Target: a mean nearest-neighbour distance of 2.97 Å, within 0.04 Å, among 14 crystals of two elements. Candidates are calculated one at a time with SCAN in GPAW.

Candidates and their known mean atomic mass:

```
candidate     structure  mean atomic mass (u)
TaC            P6_3/mmc                 96.48
Li2O       antifluorite                  9.96
RbAu5            P6/mmm                178.39
Li2Se      antifluorite                 30.95
CaIn          CsCl type                 77.45
ScS           rock salt                 38.51
PtBi          CsCl type                202.03
TaMo          CsCl type                138.45
MoSi2            P6_222                 50.71
Al2Pt      antifluorite                 83.01
MgS         zinc blende                 28.18
CaGa2       cubic Laves                 59.84
VC            rock salt                 31.48
NbP             WC type                 61.94
```

Earlier results for crystals of two elements show that those with a higher mean atomic mass mostly have a larger mean nearest-neighbour distance. This guides the choice of candidates.

1. Starting with Li2Se, the calculation gives 2.60 Å.
2. The value is too low. Al2Pt, with a higher mean atomic mass of 83.01 u, comes next and gives 2.54 Å.
3. The result for Al2Pt moved away from the target, against the rule of thumb. Mean atomic mass is not all that counts. The search continues. Since the result is too low, we moved to a higher mean atomic mass and calculated TaMo (138.45 u), obtaining 2.77 Å.
4. By a linear estimate from the last two results, the target lies at about 186.66 u in mean atomic mass. Next is RbAu5 (178.39 u): 2.88 Å.
5. Below target. PtBi, whose mean atomic mass is higher at 202.03 u, gives 3.00 Å.

With a target of 2.97 Å, this crystal meets the criterion, and no further crystals are needed.